Setting the density of states near the Fermi level of NbSeS (P3m1) by number of layers

Target: a density of states near the Fermi level of 0.594 states/eV per atom ± 0.003 states/eV per atom for NbSeS (P3m1). Setting varied: number of layers. Method: LDA in GPAW. The geometries come from a prior relaxation with PBE+D3(BJ). Runs are available only at 1, 2, 3 and 4 layers.

The first run, at 3 layers, gives 0.602 states/eV per atom.

The value exceeds the target. With a single point the direction is unknown, so the next run is at 4 layers, giving 0.594 states/eV per atom.

This is within the tolerance, and the search ends.